**Determination of the pressure at which InAu (Cmmm) attains a prescribed change in volume per atom**

For InAu (Cmmm), the pressure is sought at which the change in volume per atom equals -8.592 % within a tolerance of 0.200 %. The calculations are done with PBE in GPAW. Runs are possible at 1.5, 3, 4.5 and 6 GPa, and at no intermediate or other setting.

The initial calculation at 3 GPa yields -5.606 %.

As the value exceeds the target and one point gives no direction, a second calculation is carried out at 1.5 GPa. It yields -3.913 %.

The straight line through the two most recent results meets the target at roughly 5.6 GPa. At 6 GPa, the nearest setting available, the result is -8.457 %.

The result agrees with the target of -8.592 % within the tolerance, so the search is complete after three runs.

The runs described above are listed in the table below, in the order in which they were carried out.

| pressure (GPa) | change in volume (%) |
|---|---|
| 3 | -5.606 |
| 1.5 | -3.913 |
| 6 | -8.457 |